Selecting from crystals of two elements by mean nearest-neighbour distance

Using rev-vdW-DF2 in CP2K 2026.2, we calculate the mean nearest-neighbour distance of 16 crystals of two elements one at a time until one reaches 1.9937 Å, within 0.0300 Å.

The following list gives the known mean atomic mass for all candidates.

```
candidate    structure  mean atomic mass (u)
SiGe2             P3m1                 57.78
Ta2O5             Pmmn                 63.13
TiCu            P4/nmm                 55.71
SnC        zinc blende                 65.36
CdS             P6_3mc                 72.23
SnO2             I-42d                 50.24
PdSe2             Pbca                 88.12
MoN            WC type                 54.98
InSn              Cmme                116.76
WS3             P4/ncc                 70.00
TaMo2             Fmmm                124.28
Li3N         ReO3 type                  8.71
LiCl            I4/mmm                 21.20
GeO2             I-42d                 34.88
NbW2         CdI2 type                153.53
PtTe2        CdI2 type                150.09
```

Within crystals of two elements, those with a higher mean atomic mass have in earlier results mostly shown a larger mean nearest-neighbour distance, so the mean atomic mass serves as a guide when choosing among the candidates. PtTe2 is calculated first, and its mean nearest-neighbour distance is 2.7447 Å. The value is too high. A lower mean atomic mass should help, so we take WS3, whose mean atomic mass is 70.00 u, and obtain 2.2322 Å. A linear estimate based on the last two results gives a mean atomic mass of about 32.73 u, and GeO2, with 34.88 u, is closest among the remaining candidates. Its result is 1.7755 Å. On a straight line through the last two points, the target corresponds to a mean atomic mass of about 51.66 u. We therefore take SnO2, whose mean atomic mass of 50.24 u is the closest left, and obtain 1.9790 Å. We have therefore found the crystal in question and can stop here.